This section determines the biaxial strain in the (001) plane required for WSiGe (I4mm) to reach a Fermi velocity of 4.771 ×10⁵ m/s within 0.008 ×10⁵ m/s. All runs were performed in FLEUR MaX-R8.1 at the PBEsol level. All structures were relaxed beforehand with PBE, and these geometries were kept for the present calculations. No settings other than -0.75, 0, +0.75 and +1.5 % are accessible in the calculations.

Starting at 0 % gave 4.726 ×10⁵ m/s. A value below the target was obtained, and one run alone gives no direction, so -0.75 % was tried next, with the result 4.774 ×10⁵ m/s. With this result inside the tolerance, the search was concluded after two runs. An exact value of 4.771 ×10⁵ m/s would be expected at approximately -0.703 %, by interpolation between the runs.